We sought the biaxial strain in the (001) plane at which the volume per atom of Ba2HfTiO6 (Pmm2) reaches 13.76 Å³ to within 0.02 Å³, using PET-OMAD-S calculations in UPET. Runs are available at -1, -0.5, 0, +0.5 and +1 % and at no other settings.

An initial calculation at -0.5 % returned 13.50 Å³. The current result was too low, and given that stretching a crystal usually gives it more volume, the appropriate next setting was 0 %. This run returned 13.59 Å³. A linear estimate based on the last two runs places the target near +0.94 %. We therefore calculated at +1 %, the closest available setting, and obtained 13.76 Å³. The result is within the tolerance, and no further runs were needed. In total the search took three runs.